Which of the crystals that contain phosphorus has the wanted minimum direct gap?

Among 9 crystals that contain phosphorus, which one reaches a minimum direct gap of 1.514 eV within 0.020 eV? The minimum direct gap is calculated for a single candidate at a time, using G0W0@PBE in VASP 6.6.1. The calculations start from structures that had already been relaxed with PBE. Each candidate comes with a known mean atomic mass, as listed below.

```json
[
  {"candidate": "GaInP2", "structure": "Pmn2_1", "mean atomic mass (u)": 62},
  {"candidate": "Al4SbAsP2", "structure": "P-42m", "mean atomic mass (u)": 46},
  {"candidate": "Ga3As2P", "structure": "I-4m2", "mean atomic mass (u)": 65},
  {"candidate": "B2PN", "structure": "P3m1", "mean atomic mass (u)": 17},
  {"candidate": "Ga6AsP5", "structure": "Pmm2", "mean atomic mass (u)": 54},
  {"candidate": "Ga4AsP3", "structure": "P-43m", "mean atomic mass (u)": 56},
  {"candidate": "Al4As3P", "structure": "I-42m", "mean atomic mass (u)": 45},
  {"candidate": "AlGa2As2P", "structure": "P3m1", "mean atomic mass (u)": 58},
  {"candidate": "Al3SbAsP", "structure": "Imm2", "mean atomic mass (u)": 51}
]
```

Among crystals that contain phosphorus, a higher mean atomic mass has mostly gone together with a smaller minimum direct gap in earlier results. This helps us decide which candidate to try. For the first candidate, Al3SbAsP, the calculation gives 1.863 eV. The result is above the target, so we pick a crystal with a higher mean atomic mass. GaInP2, at 62 u, gives 1.426 eV. A linear estimate from the last two results places the target near a mean atomic mass of 60 u. The closest remaining candidate is AlGa2As2P, at 58 u, which gives 1.504 eV. With this result inside the tolerance, the search has found its crystal after three runs.